At what pressure does the volume per atom of Ni3PdGe4 (Pm) reach 13.38 Å³, within 0.05 Å³? Calculations with PBEsol in VASP 6.6.1 answer the question. Runs were possible at a fixed set of values, namely 0, 5, 10 and 15 GPa.

The first run, at 0 GPa, gives 13.82 Å³.

The value stands too high at this point. Because pressure lowers the volume per atom, the right move is clear. The search goes to 5 GPa. There it finds 13.41 Å³. This meets the target closely enough, and the search ends.